We search for the strain along [100] under uniaxial stress that brings the volume per atom of Ba2ScTaO6 (P4/mmm) to 14.463 Å³, with a tolerance of 0.005 Å³. Each run uses SevenNet-l3i5 in SevenNet. The calculations can be set up for the following settings and no others: 0, +0.5, +1 and +1.5 %.

At +1.5 %, the first calculation yields 14.575 Å³. The value so far is too high. Since stretching a crystal usually gives it more volume, the next run uses +0.5 %. It gives 14.501 Å³.

The last two runs define a line that meets the target near -0.01 %. Running at 0 %, the nearest setting, gives 14.465 Å³. This falls within the tolerance. The search is complete after three runs.